**Screening of crystals of the CdI2 type for a target density of states near the Fermi level**

The task is to identify which of 8 crystals of the CdI2 type has a density of states near the Fermi level of 0.516 states/eV per atom within 0.010 states/eV per atom. Candidates are calculated one after another with PBEsol, using FLEUR. Prior to these calculations, all structures had been relaxed with r2SCAN. The following table gives the known mean atomic mass of each candidate.

```
candidate  mean atomic mass (u)
BaGe2                      94.2
BaSi2                      64.5
Nb2C                       65.9
Ag2F                       78.2
AgAu2                     167.3
V2C                        38.0
Ta2C                      124.6
Al2In                      56.3
```

In earlier results for crystals of the CdI2 type, the mean atomic mass and the density of states near the Fermi level mostly change in opposite directions. This relation, limited to crystals of the CdI2 type, served as a guide in the search.

Starting with BaGe2, a value of 0.149 states/eV per atom is obtained. With the result below the target, V2C is selected next for its lower mean atomic mass of 38.0 u. This yields 0.515 states/eV per atom. This is within the tolerance of the target, 0.516 states/eV per atom, and this crystal is therefore identified as the one sought. The search ended after two runs.